At which biaxial strain in its plane does the mean nearest-neighbour distance of Zr2Se3S (single layer) come to 2.6358 Å, within 0.0020 Å? This is answered by MS2 calculations carried out in GPAW. Runs are restricted to -3, -1.5, 0, +1.5 and +3 %, and no other settings can be used.

A first run is made at 0 %, giving 2.6236 Å. It is known that stretching a crystal usually moves its atoms apart. With the current value too low, +1.5 % was therefore chosen next, and 2.6355 Å was obtained. The target of 2.6358 Å is thus met within the tolerance, and the search is concluded after two runs.